The question here is which biaxial strain in the (001) plane gives AlGa2N3 (Cc) a band gap of 2.49 eV, within 0.01 eV. We calculate the band gap with PBE, using VASP. Our runs are limited to the settings -3, -2, -1 and 0 %.

The first run, at -2 %, gives 2.45 eV. The result falls short of the target. To find the direction, we need a second run, and at -3 % it gives 2.49 eV. This lies within the tolerance of the target, so the search ends after two runs.